Screening of crystals of space group Cmmm for a given shear modulus

Candidates are taken from 9 crystals of space group Cmmm and calculated one by one with LAMMPS 22 Jul 2025 at the MEAM level, until one has a shear modulus within 2.00 GPa of 70.61 GPa.

Table: volume per atom per candidate, from earlier calculations.

| candidate | volume per atom (Å³) |
|---|---|
| Li5Mg3 | 20.0 |
| CoCu3 | 11.8 |
| Cu5Pt | 12.4 |
| CoNi3 | 11.0 |
| FeCoNi6 | 11.1 |
| Mn2FeNi9 | 11.3 |
| MnCo3 | 11.3 |
| MnFe2Ni9 | 11.3 |
| Cr5Ni | 11.7 |

Earlier results for crystals of space group Cmmm show that those with a larger volume per atom mostly have a lower shear modulus. This guides the choice of candidates. The first candidate is Cr5Ni. Its shear modulus is 116.99 GPa. The value is too high. Cu5Pt, whose volume per atom is larger at 12.4 Å³, is calculated next and gives 47.50 GPa. A straight line through the last two results puts the target at a volume per atom of about 12.2 Å³. Of the candidates left, CoCu3 comes nearest, at 11.8 Å³, and it gives 59.66 GPa. No untried candidate has a volume per atom in the interval from 11.7 Å³ to 11.8 Å³, which is where the results so far and the search rule place the wanted crystal. The search therefore ended without finding it. The closest result was 59.66 GPa, obtained for CoCu3.